Which crystal should we pick? The candidates are 13 crystals that contain nickel. The goal is a density of 9.617 g/cm³, within 0.200 g/cm³. We compute the density of each candidate separately, with PBEsol in GPAW 26.7.0. We already know the mean atomic mass for every candidate. Here it is:

\begin{tabular}{lr}
\hline
candidate & mean atomic mass (u) \\
\hline
Co4NiSi10 (Immm) & 38 \\
TaNiSiGe (Pm) & 85 \\
CoNiCu3Pt (P4mm) & 84 \\
Ti3Ga2Ni3B (Amm2) & 52 \\
FeCoNi (I4mm) & 58 \\
ZrNi2Si2 (I4/mmm) & 53 \\
Fe4Ni (C2/m) & 56 \\
NiHS2 (Cmcm) & 31 \\
Mn2NiSi (F-43m) & 49 \\
In4Ni3Sn (P4mm) & 94 \\
CoNi2 (fluorite) & 59 \\
Ni3Sb (Cu3Au type) & 74 \\
FeCoNi5Pd (P4/mmm) & 64 \\
\hline
\end{tabular}

We can use a trend seen in crystals that contain nickel. Those with a higher mean atomic mass mostly have a higher density. The first candidate is CoNi2. Its density comes out at 7.850 g/cm³. Since the value is too low, a crystal with a higher mean atomic mass is chosen next. This is Ni3Sb, with 74 u, and it gives 9.946 g/cm³. Since the value exceeds the target, the next candidate should have a lower mean atomic mass. This is FeCoNi5Pd, at 64 u, which yields 9.559 g/cm³. That is our crystal. In total we made three runs.